## Determination of the biaxial strain in the (0001) plane at which Nb3WMo3 (R3m) attains a target density

The biaxial strain in the (0001) plane at which the density of Nb3WMo3 (R3m) reaches 10.51 g/cm³, within 0.02 g/cm³, was sought by calculations at the PET-OMAD-S level with UPET 0.3.1. Only the settings 0, +1, +2 and +3 % can be used for the runs.

The search was started at 0 %. The result was 10.63 g/cm³.
A value that is too high has been obtained up to this point. Since stretching a crystal usually lowers its density, the setting +1 % is selected next, and the result is 10.50 g/cm³.
The target of 10.51 g/cm³ is thus met within the tolerance, and the search is ended after two runs.